Which strain along [001] under uniaxial stress gives the density we want for In (I4/mmm)

This search looks for the strain along [001] under uniaxial stress at which the density of In (I4/mmm) hits 7.426 g/cm³ to within 0.004 g/cm³, using PBEsol as implemented in VASP 6.6.1. Runs are possible only at 0, +1, +2 and +3 %.

At 0 % the result is 7.461 g/cm³.
The current result is too high. It helps to recall that stretching a crystal usually lowers its density. Following that, we moved to +1 %, with a result of 7.429 g/cm³.
This is within the tolerance, and the search is complete after two runs.